Selecting one of the crystals of space group R3 by band gap

Among 9 crystals of space group R3, I searched for one with a band gap within 0.10 eV of 3.69 eV, calculating the candidates one at a time with mBJ in VASP. I had relaxed the crystal structures with PBE before these calculations.

For all candidates, the mean atomic mass was known beforehand. It is listed here.

| candidate | mean atomic mass (u) |
|---|---|
| AlGaIn2O6 | 42.2 |
| GaIn2BiS6 | 70.1 |
| Zn2SiSnO6 | 37.4 |
| Y3AlO6 | 39.0 |
| MgTi2ZnO6 | 28.1 |
| HfZnCdGeO6 | 52.5 |
| Fe2SnPbO6 | 53.4 |
| TiCd2GeO6 | 44.1 |
| AlIn3O6 | 46.7 |

I relied on a trend seen in earlier results for crystals of space group R3: where the mean atomic mass is higher, the band gap mostly falls. The first candidate is Y3AlO6, and its band gap comes out as 6.11 eV. Too high, so I looked for a higher mean atomic mass and took Fe2SnPbO6 (53.4 u). The result is 1.66 eV. The linear estimate from the last two results is a mean atomic mass of about 46.8 u. Among the remaining crystals, AlIn3O6 with 46.7 u is nearest, and its result is 3.39 eV. A straight line through the last two results puts the target at a mean atomic mass of about 45.5 u. Of the remaining candidates, TiCd2GeO6 comes nearest, at 44.1 u. It gives 3.87 eV. I made four runs in total and did not find the crystal I was looking for. By the rule behind the search and the values obtained, its mean atomic mass should lie between 44.1 u and 46.7 u. None of the candidates left untried falls in that window. The nearest value came from TiCd2GeO6, with 3.87 eV.